# Finding the biaxial strain in the (001) plane that gives CdAs (Pbca) a chosen mean nearest-neighbour distance

We want to know at which biaxial strain in the (001) plane the mean nearest-neighbour distance of CdAs (Pbca) reaches 2.5391 Å, within 0.0008 Å. We answer this with PBEsol calculations in VASP 6.6.1. Runs are available at -0.8, 0, +0.8 and +1.6 % and at no other settings.

Starting at 0 %, we get a result of 2.5441 Å. The value obtained so far is too high. Since stretching a crystal usually moves its atoms apart, the next run uses -0.8 %, which gives 2.5387 Å. That is within the tolerance, and the search stops here, after two runs in total. By interpolation, the setting for exactly 2.5391 Å lies at about -0.741 %.